This entry determines the pressure at which the volume per atom of Ti5Si3Ge2 (P2/m) reaches 14.40 Å³, within 0.02 Å³, using PBEsol calculations in Quantum ESPRESSO. Runs exist for 0, 1.5, 3 and 4.5 GPa only.

The first run, at 4.5 GPa, gives 14.12 Å³. Given that pressure lowers the volume per atom, and that the present result is too low, the search continues with 3 GPa. The value there is 14.26 Å³. On a straight line through the previous two results the target falls at about 1.5 GPa. Running at 1.5 GPa, the nearest setting, gives 14.40 Å³. The search is complete after three runs, since the result lies within the tolerance.